### Finding a target density among crystals that contain titanium

We search 11 crystals that contain titanium for a density of 6.93 g/cm³, within 0.20 g/cm³. The calculations use PET-OMAD-S in UPET 0.3.1. One candidate is done at a time.

Candidates and their known mean atomic mass:

```
candidate           mean atomic mass (u)
Ti2Nb2C3N (I4/mmm)                 41.45
TiMo3C4 (C2/m)                     47.97
TiMo3CN (Imm2)                     60.29
TiSiO4 (Cmmm)                      23.32
TiVMo (Imma)                       64.92
Zr2TiGeO8 (Cm)                     35.91
Ti6AlSiC4 (P-6m2)                  32.53
ZrTiSi4 (F222)                     41.91
TiAl3 (Cmmm)                       32.20
HfTi3N4 (Pm-3m)                    47.26
LiTiIr2 (Heusler)                 109.81
```

For crystals that contain titanium, a higher mean atomic mass mostly goes with a higher density. We use this to pick the next candidate.

1. TiSiO4 is calculated first. It gives 4.26 g/cm³.
2. The result is below the target. So the next pick is ZrTiSi4, with a higher mean atomic mass of 41.91 u. It gives 4.61 g/cm³.
3. The last result is too low. So a crystal with a higher mean atomic mass is next: TiVMo, with 64.92 u. It gives 6.97 g/cm³.

This crystal matches the target 6.93 g/cm³. The search stops after three runs.